We search for the pressure that brings the mean nearest-neighbour distance of Ti9Nb (P-6m2) to 2.80 Å within 0.01 Å, using PBEsol in VASP 6.6.1. Runs are available at 0, 5, 10 and 20 GPa and at no other setting.

We start at 0 GPa and obtain 2.83 Å. It is known that pressure usually brings the atoms closer together. As the present result is too high, the search continues with 5 GPa and finds 2.80 Å. This is within the tolerance, so the search ends.